Runs with PET-OMat-S in UPET 0.3.1 were used to locate the biaxial strain in the (0001) plane at which the volume per atom of GaN (wurtzite) equals 11.45 Å³ to within 0.03 Å³. Only -1.5, -0.75, 0, +0.75 and +1.5 % are available as settings for the runs.

The first run is at 0 % and gives 11.75 Å³. So far the value is too high. The next setting follows from the fact that stretching a crystal usually gives it more volume, which points to -1.5 %. Its result is 11.47 Å³. That meets the target within the tolerance, and the search ends there.